At what pressure is the volume per atom of Ni3Cu3Sn2 (R3m) equal to 13.613 Å³, within 0.030 Å³? MACE-MPA-0 calculations in MACE 0.3.16 give the answer. The available settings are 0, 1.5, 3, 4.5 and 6 GPa, and no others can be run.

A run at 3 GPa yields 13.336 Å³. The current value is too low. It is known that pressure lowers the volume per atom. This points to 1.5 GPa, and the run there gives 13.473 Å³.

By a straight line through the last two points, the target lies at about 0.0 GPa. 0 GPa is the nearest setting and gives 13.620 Å³. Close enough to the target. Search finished after three runs.